Which of 11 elemental crystals has a transverse speed of sound of 3.0 km/s, within 0.2 km/s? Calculations in SIESTA with PBE answer this, one candidate after another. The table below gives the mean nearest-neighbour distance for each candidate. These values come from earlier calculations.

```
candidate  structure  mean nearest-neighbour distance (Å)
Te            P3_221                                 2.98
Ir               hcp                                 2.74
Au            I4/mmm                                 2.94
Ti            P6/mmm                                 2.71
Li               hcp                                 3.04
Zr               fcc                                 3.21
Si           diamond                                 2.38
Sn           diamond                                 2.89
Au               hcp                                 2.95
Mg          P6_3/mmc                                 3.17
C            diamond                                 1.56
```

We use a rule from earlier results for elemental crystals. In these crystals, the transverse speed of sound mostly falls as the mean nearest-neighbour distance rises. So a larger mean nearest-neighbour distance points to a lower transverse speed of sound. First, C is calculated. Its transverse speed of sound is 12.1 km/s. Since the result is too high, the next candidate has a larger mean nearest-neighbour distance. It is Au (I4/mmm), whose mean nearest-neighbour distance is 2.94 Å. The calculation gives 1.1 km/s. By a straight line through the last two results, the target lies near a mean nearest-neighbour distance of 2.70 Å. We take Ti, whose mean nearest-neighbour distance of 2.71 Å is closest among those left. It gives 3.7 km/s. A linear estimate suggests a mean nearest-neighbour distance of about 2.77 Å. No remaining candidate is closer to this than Ir, at 2.74 Å. The calculation gives 2.5 km/s. This search did not find a suitable crystal. For the target of 3.0 km/s, the wanted mean nearest-neighbour distance should lie between 2.71 Å and 2.74 Å. This range follows from the results so far and from the rule used in the search. No candidate still to be tried falls in it. The closest result in four runs was 2.5 km/s, found for Ir.